**Pressure as a route to a target mean nearest-neighbour distance in Si (diamond)**

This search looks for the pressure at which the mean nearest-neighbour distance of Si (diamond) equals 2.344 Å, to within 0.001 Å. All runs are done with PET-MAD-S 1.6 in UPET 0.3.1. Runs can only be done at 0, 0.5, 1 and 1.5 GPa.

The first setting is 1 GPa, and it gives 2.349 Å. So far the result is too high. It is known that pressure usually brings the atoms closer together. This points to 1.5 GPa as the next setting, which gives 2.345 Å. This is within the tolerance, and the search ends after two runs.